The aim is to find, among 12 crystals that contain oxygen, a crystal with a volume per atom of 14.279 Å³, to within 0.200 Å³. Each candidate is calculated in turn with r2SCAN in the unnamed code.

Below, I list the known mean atomic mass of every candidate.

\begin{tabular}{lr}
\hline
candidate & mean atomic mass (u) \\
\hline
HfCdO3 (R-3) & 67.8 \\
Sc2AlGaO6 (P-6m2) & 28.3 \\
Zr3TiO8 (Amm2) & 37.5 \\
GaBiTeO2 (I4mm) & 87.7 \\
RbTe2O6 (Fd-3m) & 48.5 \\
In2CdSiO6 (R-3) & 46.6 \\
CaGeO3 (R-3) & 32.1 \\
NbSbO4 (Cmmm) & 46.4 \\
TaVO5 (P-1) & 44.6 \\
ZnCr2O4 (spinel) & 33.3 \\
Sc6TeO12 (R-3) & 31.0 \\
Mg3AlGaO6 (R3m) & 24.1 \\
\hline
\end{tabular}

Guide for the choice: in earlier results for crystals that contain oxygen, crystals with a higher mean atomic mass have mostly had a larger volume per atom. First, TaVO5: 11.079 Å³. Too low. I pick HfCdO3, with a higher mean atomic mass of 67.8 u, and get 13.138 Å³. A straight line through the last two results puts the target at a mean atomic mass of about 80.7 u. Of those left, GaBiTeO2 comes nearest (87.7 u), and it gives 17.566 Å³. Outcome: no match. By my results and the rule guiding the search, the wanted mean atomic mass lies between 67.8 u and 87.7 u. None of the candidates I have not yet tried falls inside those bounds. The closest was HfCdO3, at 13.138 Å³.